The aim is to find the biaxial strain in the (11-20) plane at which the mean nearest-neighbour distance of TiO2 (P6_222) reaches 1.8095 Å, within 0.0007 Å. This is determined by calculations with SevenNet-0 in SevenNet. Calculations are available only at the following settings: -4.5, -3, -1.5 and 0 %.

Starting at -3 %, the calculation returns 1.8140 Å. It is known that stretching a crystal usually moves its atoms apart. As the value was too high, the search moved to -4.5 %, and the result was 1.8099 Å. This lies within the tolerance of the target value, and the search ends here.